Using Quantum ESPRESSO 7.5 at the PBEsol level, we search for the thickness of a film with (110) faces that brings the electron affinity of BaTe (rock salt) to 2.729 eV within 0.030 eV. Within this study, simulations are restricted to 4.9, 9.8, 14.7 and 19.7 Å.

Initially, at 19.7 Å, the value is 2.790 eV. Starting from the outermost setting produced a result that was too high. This leaves one side of the range, and 9.8 Å is tried next, giving 2.579 eV. The target lies between the results at 9.8 Å and 19.7 Å, so 14.7 Å is tried next. It gives 2.713 eV. This value is within the tolerance, and the search stops here after three runs.

The table below collects every run reported here, ordered as carried out.

| thickness (Å) | electron affinity (eV) |
|---|---|
| 19.7 | 2.790 |
| 9.8 | 2.579 |
| 14.7 | 2.713 |